The aim is to identify which of 14 films with (010) faces has an electron affinity of 4.107 eV within 0.090 eV. Candidates are calculated one after another with r2SCAN in GPAW. Earlier calculations provide the band gap for each candidate. These values are collected below.

| candidate | crystal structure | film | band gap (eV) |
|---|---|---|---|
| BiSeI(010) | Pnma | 8.5 Å | 2.21 |
| PbSO3(010) | P2_1/m | 10.6 Å | 3.43 |
| AlGa2As3(010) | Imm2 | 6.0 Å | 0.60 |
| V2O5(010) | Pmmn | 17.5 Å | 1.26 |
| CdP2(010) | Pna2_1 | 5.5 Å | 1.10 |
| In3SbAsP(010) | Cm | 6.5 Å | 0.68 |
| Ge2TeSe(010) | Cm | 4.0 Å | 1.05 |
| Al2GaInSb4(010) | Cm | 11.0 Å | 0.85 |
| KCSN(010) | Pbcm | 16.4 Å | 4.60 |
| TaNbO5(010) | P2_1/m | 3.8 Å | 3.19 |
| Si5Sn(010) | Imm2 | 5.9 Å, H-capped | 1.34 |
| HfSnO4(010) | P2_1/c | 9.6 Å | 3.07 |
| Pb5Se2S3(010) | Immm | 12.2 Å | 1.53 |
| In3AsP2(010) | Imm2 | 6.3 Å | 0.74 |

Earlier results for films with (010) faces show that those with a larger band gap mostly have a smaller electron affinity. This is used to guide the choice of candidates.

The calculation of KCSN(010) is carried out first and gives 1.591 eV.

The last result falls short of the target. A candidate with a smaller band gap is therefore calculated: Si5Sn(010) (1.34 eV), which yields 3.112 eV.

This result is below the target, so a crystal with a smaller band gap is taken next: AlGa2As3(010), whose band gap is 0.60 eV. It gives 4.929 eV.

A linear estimate from the last two results places the target near a band gap of 0.93 eV. The closest remaining candidate is Al2GaInSb4(010), at 0.85 eV, which yields 4.081 eV.

The search ends here, since this crystal reaches the target of 4.107 eV within the tolerance after four runs.